Our target is an elastic constant C12 of 135.8 GPa, within 5.0 GPa, among 11 crystals that contain indium. The elastic constant C12 is calculated one crystal at a time with r2SCAN in the unnamed plane-wave code.

From earlier calculations we already know the formation energy of each candidate:

| candidate | formation energy (eV/atom) |
|---|---|
| AlGaInP3 (P3m1) | -0.518 |
| In4Sb3P (P-43m) | -0.241 |
| In4CoPd (P4/mmm) | -0.176 |
| Ga2InSbAs2 (P3m1) | -0.274 |
| YAlInN3 (P3m1) | -0.918 |
| Al3GaIn2As6 (P3m1) | -0.488 |
| GaInCu2O4 (P-3m1) | -1.364 |
| In2Pt (antifluorite) | -0.606 |
| InN (zinc blende) | -0.085 |
| MnInAsSe (R3m) | -0.609 |
| AlInO3 (R-3c) | -2.482 |

Earlier results for crystals that contain indium show that those with a higher formation energy mostly have a lower elastic constant C12. We use this to guide the choice.

Our first calculation, for In4Sb3P, gives 36.8 GPa.

Below the target, so we choose GaInCu2O4, whose formation energy of -1.364 eV/atom is lower, and obtain 92.1 GPa.

A straight line through the last two results puts the target at a formation energy of about -2.251 eV/atom. Of those left, AlInO3 comes nearest (-2.482 eV/atom), and it gives 245.2 GPa.

Let's close this search. Our rule and the runs so far tell us the right crystal should sit between -2.482 eV/atom and -1.364 eV/atom in formation energy. There is no remaining candidate in that interval. Of everything we computed, GaInCu2O4 came closest, with 92.1 GPa.